**A screen of crystals of space group P-4m2 by band gap**

The target is a band gap of 1.46 eV, within 0.08 eV. There are 10 crystals of space group P-4m2 to choose from. Candidates are calculated one by one, using HSE06 in PySCF. The structures came from an earlier relaxation. That relaxation used PBEsol.

The mean atomic mass is already available for all candidates. The table gives it.

```
candidate   mean atomic mass (u)
Ga3InAs4                      78
Ga3InSb4                     101
GaInSb2                      107
HfGeO4                        53
ZrTiPd2Sn2                    98
GaAlP2                        40
SiSnC2                        43
Al4As3P                       45
Ga3InP4                       56
ScAlN2                        25
```

The choice is guided by earlier results. In crystals of space group P-4m2, the mean atomic mass and the band gap mostly move in opposite directions. A higher mean atomic mass points to a smaller band gap.

The first calculation is for Ga3InAs4. It gives a band gap of 0.77 eV. The value is too low. The next crystal, HfGeO4, has a lower mean atomic mass: 53 u. It gives 2.47 eV. That is too high. So the next crystal should have a higher mean atomic mass. The choice is Ga3InP4, with a mean atomic mass of 56 u. It gives 2.12 eV. In all, three runs were made. None of them gave the wanted crystal. By the rule that guided the search, its mean atomic mass should be between 56 u and 78 u. No untried candidate has a mean atomic mass in that range. The closest value, 2.12 eV, was found for Ga3InP4.